I look for the shear strain between [100] and [001] at which the mean nearest-neighbour distance of K2TaNbO6 (P4/mmm) comes to 2.157 Å, within 0.001 Å, using r2SCAN+rVV10 in VASP 6.6.1. Only the settings 0, +1.2, +2.4 and +3.6 % can be calculated here.

The run at 0 % comes first and gives 2.164 Å. At the extreme setting used first, the computed value is too high. The remaining settings lie on a single side, and +2.4 % is taken next. It gives 2.158 Å. This is within the tolerance, so I stopped after two runs.